The aim was a density of 12.16 g/cm³ for HfTa5Si3C3 (Cm), to within 0.02 g/cm³, by adjusting the biaxial strain in the (001) plane. The calculations used PET-MAD-S 1.6 in UPET. Runs are possible at -3, -2, -1 and 0 % and at no other settings.

At 0 %, the calculation gives 11.83 g/cm³. At this point the result is too low. It is known that stretching a crystal usually lowers its density, so the search moves to -1 %. This gives 11.96 g/cm³.

A straight line through the last two runs reaches the target at about -2.5 %. The nearest available setting is -3 %, which gave 12.21 g/cm³. Between -3 % and -1 % the target is crossed, so I chose -2 % within that interval. The result was 12.09 g/cm³. The search ends without a suitable setting. The target of 12.16 g/cm³ lies between the results for -3 % and -2 %, which are neighbouring settings, but neither result falls within the tolerance. The closer of the two is -3 %, with 12.21 g/cm³. A linear interpolation between the two results reaches the target at roughly -2.6 %.

All of the runs discussed so far are collected in the following table, in the sequence in which they were performed.

```
strain (%)	density (g/cm³)
0	11.83
-1	11.96
-3	12.21
-2	12.09
```